Locating the biaxial strain in the (0001) plane that yields a desired mean nearest-neighbour distance for W2Mo2Se7S (P3m1)

Using VASP with rev-vdW-DF2, we search for the biaxial strain in the (0001) plane that brings the mean nearest-neighbour distance of W2Mo2Se7S (P3m1) to 2.5253 Å within 0.0005 Å. The accessible settings are restricted to 0, +0.5, +1 and +1.5 %.

Starting from 0 %, the calculation gives 2.5222 Å. +0.5 % is chosen next because the value is too low and stretching a crystal usually moves its atoms apart. This run gives 2.5255 Å. After two runs, +0.5 % satisfies the target with a value of 2.5255 Å.